Search over pressure for a chosen band gap in SiO2 (P6_222)

The question is which pressure gives SiO2 (P6_222) a band gap of 5.650 eV, within 0.010 eV. It is answered by calculations with PBE, carried out in Quantum ESPRESSO. Calculations are available only at the following settings: 0, 2.5, 5 and 10 GPa.

Starting at 0 GPa, the result is 5.563 eV.

The first run was made at a setting at one end of the range, and its value was too low, so only settings on one side remain. The next run therefore uses 5 GPa, which gives 5.722 eV.

A straight line through the last two runs reaches the target at about 2.7 GPa. The nearest available setting is 2.5 GPa, which gives 5.650 eV.

That is close enough to 5.650 eV, and no further runs are made. In total three runs were needed.